Selecting from crystals that contain titanium a crystal with a required density

Out of 12 crystals that contain titanium, I looked for one with a density of 4.8 g/cm³, within 0.2 g/cm³. Each candidate was calculated in turn using PET-OMat-S in UPET 0.3.1.

The following table lists the known mean atomic mass of each candidate.

| candidate | structure | mean atomic mass (u) |
|---|---|---|
| Li4ZrTiSi2O10 | P4mm | 21.28 |
| TiC | zinc blende | 29.94 |
| Ti2TaMoSi4 | Pmm2 | 60.62 |
| ZrTiSiGe | Pm | 59.95 |
| Zr3Hf2TiN4 | Cm | 73.45 |
| ZrTi2CoSi4 | Pm | 44.78 |
| Ti3CN | R-3 | 33.92 |
| Ti2CoCu | Pm | 54.55 |
| TiBeCo2 | Heusler | 43.69 |
| TiCuAgW | P4mm | 100.78 |
| HfTi | C2/m | 113.18 |
| ZrHfTi2O8 | C222 | 41.12 |

Earlier results for crystals that contain titanium show that those with a higher mean atomic mass mostly have a higher density, and this was used to guide the choice of candidates.

1. First, ZrTiSiGe was calculated, and the result is 5.9 g/cm³.
2. The value is above the target, so the next candidate has a lower mean atomic mass. This is ZrTi2CoSi4 (44.78 u), which gives 4.9 g/cm³.

As this falls within the tolerance, this crystal is the one sought, and no further crystals were examined.